Calculations with r2SCAN, run in GPAW, were used to find the share of Ga replaced by In that brings the ionisation energy of GaTe (single layer) to 5.647 eV, allowing a deviation of 0.003 eV. For this question the available runs cover 0, 33.3, 50, 83.3 and 100 % only.

The opening run is made at 33.3 % and comes out at 5.548 eV. That falls short of the target, but one run alone does not reveal the direction to take. A second run at 83.3 % yields 5.649 eV. This result lies within the tolerance, and the search ends.